Which of 15 iron-doped crystals has a gap between filled and empty levels of 2.160 eV, within 0.090 eV? The gap between filled and empty levels is calculated for one candidate at a time with HSE06 in the unnamed plane-wave code. Known from earlier work, the distance to the site's neighbours of each candidate is shown below.

```
candidate    crystal structure                      defect  mean distance to neighbours (Å)
Al2Ru                     Fddd  Fe-doped, cell of 48 atoms                             2.60
RhP2                    P2_1/c  Fe-doped, cell of 36 atoms                             2.25
Bi2SeO2                 I4/mmm  Fe-doped, cell of 25 atoms                             1.97
Nb2O5                     C2/c  Fe-doped, cell of 28 atoms                             1.87
B                         R-3m  Fe-doped, cell of 48 atoms                             2.04
In2S3                     R-3c  Fe-doped, cell of 40 atoms                             2.51
SrSnO3                    Imma  Fe-doped, cell of 30 atoms                             1.96
In2Si2O7                  C2/m  Fe-doped, cell of 44 atoms                             1.79
Y2Si2O7                   C2/m  Fe-doped, cell of 33 atoms                             1.76
MgZn6Te2Se5                R3m  Fe-doped, cell of 42 atoms                             2.63
Si                        Cmcm  Fe-doped, cell of 36 atoms                             2.28
SiC                zinc blende  Fe-doped, cell of 54 atoms                             1.89
Ga7SbAs3P3                Imm2  Fe-doped, cell of 28 atoms                             2.43
Mg2AlAgS4                I-42m  Fe-doped, cell of 64 atoms                             2.39
InGaZnO4                   R3m  Fe-doped, cell of 49 atoms                             1.96
```

Among iron-doped crystals, a larger distance to the site's neighbours has mostly gone with a smaller gap between filled and empty levels in earlier results, and the search uses this.

1. We begin with Fe-doped RhP2. Its gap between filled and empty levels comes out as 0.000 eV.
2. Too low. The next candidate should have a smaller distance to the site's neighbours, so we take Fe-doped Y2Si2O7 (1.76 Å). Its result is 2.175 eV.

This crystal is therefore the one sought, and the search ends after two runs.